# A search through crystals of three elements for a specific band gap

We have 12 crystals of three elements and want the one whose band gap is 3.67 eV, give or take 0.10 eV. Each candidate is calculated separately with mBJ in VASP 6.6.1. Before these calculations, the structures had been relaxed with a different method, r2SCAN. The table below gives the known mean atomic mass of each candidate.

| candidate | structure | mean atomic mass (u) |
|---|---|---|
| MgZn7O8 | Cm | 38.12 |
| Ba2ZrO4 | I4/mmm | 61.41 |
| GeSn3Se4 | P4/mmm | 93.08 |
| InTl3S4 | I422 | 107.03 |
| CsCdP | P4/nmm | 92.10 |
| YVO4 | I4_1/a | 33.97 |
| ScAlO3 | P6_3/mmc | 23.99 |
| InCuSe2 | P-4m2 | 84.08 |
| Zn2CdO3 | R3 | 48.53 |
| WGeO5 | Pm | 48.07 |
| Zn4CdS5 | R3m | 53.42 |
| AlGa7N8 | Cm | 39.19 |

Earlier results for crystals of three elements show that those with a higher mean atomic mass mostly have a smaller band gap. That is a useful guide when choosing the next candidate.

The calculation for CsCdP, the first candidate, gives 1.24 eV. The result is below the target, so I moved to a crystal with a lower mean atomic mass, namely Zn4CdS5 (53.42 u). That gives 3.09 eV. A linear estimate from the last two results suggests a mean atomic mass of about 41.29 u. Among those left, AlGa7N8 is closest with 39.19 u. Its result is 3.30 eV. To bring the value up, the next candidate needs a lower mean atomic mass. That is YVO4, with 33.97 u, which gives 3.63 eV. So this crystal is the one, found after four runs.